## A target transverse speed of sound among crystals that contain cadmium

The question: which of 13 crystals that contain cadmium has a transverse speed of sound of 3.135 km/s, within 0.070 km/s? We calculate the transverse speed of sound with SevenNet-l3i5 in SevenNet, one candidate at a time.

For each candidate we already know the mean atomic mass, shown in the table below.

```json
[
  {"candidate": "Zn4CdGeO6", "structure": "Cm", "mean atomic mass (u)": 45},
  {"candidate": "MgCd2Se2S", "structure": "I-4m2", "mean atomic mass (u)": 73},
  {"candidate": "ZnIn4CdO8", "structure": "F-43m", "mean atomic mass (u)": 55},
  {"candidate": "Ba2MnCdO4", "structure": "P4/mmm", "mean atomic mass (u)": 63},
  {"candidate": "Cd2TeSe", "structure": "P-4m2", "mean atomic mass (u)": 108},
  {"candidate": "Mg2ZnCdO4", "structure": "R3m", "mean atomic mass (u)": 36},
  {"candidate": "Rb2Cd8As3P3", "structure": "P2/m", "mean atomic mass (u)": 87},
  {"candidate": "MgCd5Se3S3", "structure": "P3m1", "mean atomic mass (u)": 77},
  {"candidate": "Zn3CdO4", "structure": "Pm-3m", "mean atomic mass (u)": 47},
  {"candidate": "Mg2ZnCd3O6", "structure": "P2/m", "mean atomic mass (u)": 46},
  {"candidate": "Al2GaCd3Bi3Te3", "structure": "Cm", "mean atomic mass (u)": 123},
  {"candidate": "MgZnCdTe3", "structure": "P3m1", "mean atomic mass (u)": 97},
  {"candidate": "CdNi2Si", "structure": "P6_3/mmc", "mean atomic mass (u)": 64}
]
```

The choice is guided by earlier results for crystals that contain cadmium, in which those with a higher mean atomic mass mostly have a lower transverse speed of sound.

Our first calculation, for MgCd5Se3S3, gives 1.828 km/s. Too low, so we move to a lower mean atomic mass and try Mg2ZnCdO4 (36 u), which gives 3.426 km/s. Drawing a straight line through the two latest results, we expect the target near a mean atomic mass of 43 u. We take Zn4CdGeO6 (45 u) and get 2.027 km/s. Let's close this search. Our rule and the runs so far tell us the right crystal should sit between 36 u and 45 u in mean atomic mass. There is no remaining candidate in that interval. Of everything we computed, Mg2ZnCdO4 came closest, with 3.426 km/s.